# Tuning the density of BP (zinc blende) by strain along [111] under uniaxial stress

For BP (zinc blende), we seek the strain along [111] under uniaxial stress giving a density of 2.97 g/cm³, with a tolerance of 0.01 g/cm³, from PBEsol calculations carried out in ABINIT 10.8.3. Calculations are available only at -2.4, -1.2, 0, +1.2 and +2.4 %.

The calculation at 0 %, the starting point, gives 3.00 g/cm³. It is known that stretching a crystal usually lowers its density. As the result was too high, the search moved to +2.4 % and obtained 2.95 g/cm³.

A straight line through the last two runs reaches the target at about +1.4 %. The nearest available setting, +1.2 %, gives 2.97 g/cm³. The target of 2.97 g/cm³ is thus met within the tolerance, and the search stops here.